Target volume per atom for Ta3Nb2C5 (C2/m): search over biaxial strain in the (010) plane

Calculations with PBEsol in GPAW are used to determine the biaxial strain in the (010) plane at which the volume per atom of Ta3Nb2C5 (C2/m) equals 11.156 Å³, within 0.040 Å³. Calculations are available only at the following settings: -2.4, -1.2, 0, +1.2 and +2.4 %.

At -2.4 %, the first run yields 10.617 Å³. It is known that stretching a crystal usually gives it more volume. As the value was too low, the search moved to -1.2 %, and the result was 10.791 Å³. The linear estimate from the last two runs is about +1.3 %. The run is made at +1.2 %, the nearest available setting, and gives 11.148 Å³. The deviation from the target is within the tolerance. The search therefore ends.